The aim is to identify the biaxial strain in the (10-10) plane for which Al5GaN6 (P31m) exhibits a band gap of 3.414 eV within 0.020 eV. The calculations employ PBEsol as implemented in Quantum ESPRESSO 7.5. Runs could be performed exclusively at 0, +1, +2 and +3 %, and no intermediate settings were considered.

We begin at +1 %, which gives 3.615 eV.

The first value is above the target, and a single point cannot show the trend. A run at +2 % therefore follows, giving 3.413 eV. This falls within the tolerance, and the search is accordingly concluded.